The aim is to find the pressure that brings the volume per atom of BP (zinc blende) to 11.297 Å³, with a tolerance of 0.040 Å³. Runs were done with PET-MAD-S 1.6 in UPET 0.3.1. Calculations can be carried out at 0, 3, 6 and 12 GPa only.

A first calculation was made at 0 GPa, giving 11.702 Å³.

The value so far is too high. Since pressure lowers the volume per atom, the next run uses 3 GPa, which gives 11.502 Å³.

The linear estimate based on the last two points is about 6.1 GPa. Since 6 GPa is the nearest setting that can be used, it was run next and yields 11.318 Å³.

With this, the tolerance is satisfied and the search was stopped.